## Choice of strain along [010] under uniaxial stress for a target minimum direct gap in Si6GeSn (Pm)

Task: find the strain along [010] under uniaxial stress that brings the minimum direct gap of Si6GeSn (Pm) to 0.548 eV (tolerance 0.007 eV). Method: BLYP, program: SIESTA 5.4.2. The crystal structures had been relaxed with PBEsol beforehand. The calculations are restricted to the settings -0.75, 0, +0.75 and +1.5 %.

First run: 0 %, result 0.474 eV. The value is too low, and the direction is not yet known. A second run at −0.75 % gives 0.404 eV.

Fitting a straight line to the last two runs gives roughly +0.79 %. The closest setting is +0.75 %, where the value is 0.528 eV. The value moved toward the target but did not reach it. Going further, to +1.5 %, gives 0.548 eV. This meets the target 0.548 eV within the tolerance. The search ends, having taken four runs.

The table below collects every run described so far, in the sequence in which they were performed.

| strain (%) | minimum direct gap (eV) |
|---|---|
| 0 | 0.474 |
| −0.75 | 0.404 |
| 0.75 | 0.528 |
| 1.5 | 0.548 |